The ionisation energy of GaAs (zinc blende) should come to 5.113 eV (tolerance 0.006 eV). The thickness of a film with (110) faces is varied, and each setting is calculated with LDA in VASP 6.6.1. Geometries come from an earlier relaxation with PBE. We can set up runs at 6.1, 8.1, 10.2 and 12.2 Å and at no other setting.

Beginning with 8.1 Å, the value comes out at 5.174 eV. The value is above the target. To learn the direction, 6.1 Å is tried next and gives 5.233 eV. The result moved the wrong way. At 12.2 Å, on the other side, it is 5.116 eV. Target reached, and the search ends after three runs.